Which of the 15 crystals that contain caesium has a minimum direct gap of 1.18 eV, give or take 0.20 eV? I checked one candidate at a time with PBEsol calculations in GPAW 26.7.0. These calculations start from structures that had already been relaxed with PBE. Here are the known values of the mean atomic mass for all the candidates.

| candidate | structure | mean atomic mass (u) |
|---|---|---|
| CsRbMg2Cl6 | P-6m2 | 48 |
| Cs4TiSnI12 | R-3m | 123 |
| Cs2CdFeSi6N6 | Fm-3m | 43 |
| CsPbI3 | P4/mbm | 144 |
| Cs2CdFeC6N6 | Fm-3m | 37 |
| CsAu2Br3 | Cmcm | 128 |
| CsI3 | Pnma | 128 |
| CsReS4 | I4_1/amd | 75 |
| CsLi3O2 | P-3m1 | 31 |
| CsNbF6 | R-3 | 42 |
| Cs2BaPbCl6 | P4/mmm | 82 |
| Cs2NaLuCl6 | Fm-3m | 68 |
| Cs5NaSe3 | P-62m | 103 |
| CsHf2InO6 | P4/mmm | 70 |
| Cs2NaBiF6 | Fm-3m | 61 |

Earlier results for crystals that contain caesium show that those with a higher mean atomic mass mostly have a smaller minimum direct gap, so I used that to guide the choice.

1. Cs2BaPbCl6 came first and gave 2.68 eV.
2. Too high, so I picked Cs4TiSnI12, whose mean atomic mass of 123 u is higher. Its result was 0.47 eV.
3. A linear estimate from the last two results gives a mean atomic mass of about 110 u. The nearest candidate still left was Cs5NaSe3 (103 u), which gave 1.14 eV.

Since this is within the tolerance, this crystal is the answer, found after three runs.